The question was which of 9 crystals that contain silicon would give a Young's modulus of 186.4 GPa, with a tolerance of 6.0 GPa. Candidates were calculated one after the other with PBE in SIESTA 5.4.2.

Before the search began, we collected the volume per atom of each candidate from earlier calculations, as shown in the table.

\begin{tabular}{lr}
\hline
candidate & volume per atom (Å³) \\
\hline
SiPb3 (P6\_3mc) & 37.7 \\
NiIr2Si6 (Immm) & 15.0 \\
LaZn3Si2 (P6/mmm) & 18.4 \\
ZnSiN2 (P3m1) & 10.8 \\
SiSn3O8 (Immm) & 11.6 \\
SiC (zinc blende) & 10.6 \\
TiSiC2 (P3m1) & 12.0 \\
CoPtSi2 (Pmc2\_1) & 13.6 \\
NiMoSi (half-Heusler) & 14.6 \\
\hline
\end{tabular}

Previous results for crystals that contain silicon pointed to a lower Young's modulus in those with a larger volume per atom, and this served as the guide for the search. The search began with SiPb3. Its Young's modulus was calculated as 25.1 GPa. That was too low, so a crystal with a smaller volume per atom came next: LaZn3Si2, whose volume per atom was 18.4 Å³. It gave 95.7 GPa. The value fell short of the target, so the search turned to a crystal with a smaller volume per atom, SiSn3O8 at 11.6 Å³. The result was 189.6 GPa. This was the crystal we had been looking for, and the search ended there.